# Finding the biaxial strain in the (100) plane that gives ScGe (Cmcm) a chosen mean nearest-neighbour distance

Suppose we want the mean nearest-neighbour distance of ScGe (Cmcm) to be 2.7095 Å, within 0.0020 Å. At which biaxial strain in the (100) plane does this happen? We find out through calculations with MACE-MPA-0, run in MACE. Only -1, -0.5, 0, +0.5 and +1 % are available as settings for the runs, and any answer must be chosen from among them.

At -1 %, the starting point of the search, the result is 2.6734 Å.

Because the current value is too low, we need to push it the other way. Here a basic physical fact helps: stretching a crystal usually moves its atoms apart. Following it, we choose 0 % and obtain 2.6976 Å.

Using a straight line through the last two points, we estimate that the target lies at about +0.49 %. The run at +0.5 %, the nearest available setting, yields 2.7098 Å.

That result is close enough to the target, 2.7095 Å, and the search ends after three runs.